Search among 8 point defects in crystals that contain gallium for a maximum gap near the Fermi level of 1.493 eV, tolerance 0.030 eV. Method: PBE+D3 in GPAW, one candidate per run.

Earlier runs already give the change in volume per atom for all candidates. See the table.

```
candidate,crystal structure,defect,change in volume (%)
GaN,wurtzite,"P-doped, cell of 36 atoms",3.4
Ga2AsP,R3m,14.3% Te,2.8
Ga2SeS,R3m,12.5% Cd,0.8
GaAlN2,R-3m,12.5% C,1.8
Ga4AsP3,R-3m,"Si-doped, cell of 32 atoms",-0.4
GaAlP2,P3m1,4.17% Se,0.8
AlGa2N3,P3m1,"S-doped, cell of 24 atoms",5.6
GaP,zinc blende,"Pb-doped, cell of 32 atoms",2.8
```

Earlier results for point defects in crystals that contain gallium show that a larger change in volume per atom mostly goes with a larger maximum gap near the Fermi level. This guides the choice.

Start: Ga2SeS with 12.5% Cd, with a maximum gap near the Fermi level of 0.558 eV. Too low. Next is a crystal with a larger change in volume per atom: S-doped AlGa2N3, at 5.6 %. It gives 1.497 eV. This crystal fits the target 1.493 eV. The search ends here, after two runs.